The aim is to find the shear strain between [0001] and [1-100] for which Sc2InN3 (P-3m1) has a mean nearest-neighbour distance of 2.2694 Å, to within 0.0020 Å. Calculations with MACE-MPA-0, carried out in MACE, serve this purpose. Calculations can be performed only at the following settings: 0, +1.2, +2.4 and +3.6 %.

The first run, at 0 %, gives 2.2802 Å. The search began at the edge of the range of settings, where the computed value proved too high. All remaining candidates lie on a single side, and among them +2.4 % is examined next, with a result of 2.2573 Å. A straight line fitted to the last two values meets the target at approximately +1.1 %. The run at +1.2 %, the setting closest to this estimate, returns 2.2691 Å. This agrees with the target within the tolerance, so no further calculation is required.